Search log for NbWAs2P2 (Cm): which strain along [001] under uniaxial stress gives a density of 8.174 g/cm³, with a tolerance of 0.009 g/cm³? Each point is an r2SCAN calculation in VASP. Runs can be done at -3, -1.5, 0, +1.5 and +3 % only.

Starting point +1.5 % yields 8.097 g/cm³. Result too low at this point. It is known that stretching a crystal usually lowers its density. Following that, 0 % was tried and gave 8.137 g/cm³. The target should fall at about -1.4 %, going by a straight line through the last two runs. -1.5 % is the nearest available choice and gives 8.180 g/cm³. This meets the tolerance. Search finished.

Every run mentioned above appears in the table below, in run order.

| strain (%) | density (g/cm³) |
|---|---|
| 1.5 | 8.097 |
| 0 | 8.137 |
| -1.5 | 8.180 |